One candidate at a time, MS2 calculations in VASP 6.6.1 give the electron affinity of 11 films that contain antimony, with the aim of reaching 3.621 eV within 0.020 eV. Before these calculations, the structures were relaxed with PBEsol. The table below collects the band gap of the candidates, as found in earlier calculations.

| candidate | crystal structure | film | band gap (eV) |
|---|---|---|---|
| GaInSb2(11-20) | R3m | 8.9 Å | 0.73 |
| LiSbTe2(11-20) | R-3m | 8.5 Å | 0.68 |
| Ge15Sb2N18(0001) | – | 8 Å, Sb at the surface | 0.84 |
| NaSbTe2(11-20) | R-3m | 10.9 Å | 0.59 |
| In3SbAsP(11-20) | P3m1 | 4.3 Å | 1.56 |
| AlSb(11-20) | wurtzite | 10.9 Å | 1.35 |
| InAlSb2(11-20) | R3m | 9.0 Å | 0.90 |
| AlIn2SbAs2(11-20) | P3m1 | 8.7 Å | 1.15 |
| Al6SbAs3P2(010) | Cm | 18.1 Å | 0.96 |
| Al2SbAs(11-20) | P3m1 | 10.4 Å | 1.28 |
| Sb4Te5Se(010) | C2/m | 8.5 Å | 0.69 |

Since earlier results for films that contain antimony show that those with a larger band gap mostly have a smaller electron affinity, the band gap of each candidate offered a guide to where its electron affinity would lie.

For the first candidate, AlSb(11-20), the calculated electron affinity is 3.871 eV. The result lies above the target. The next candidate therefore has a larger band gap: In3SbAsP(11-20), at 1.56 eV, which gives 3.617 eV. This crystal is the one that was looked for, and the search ends after two runs.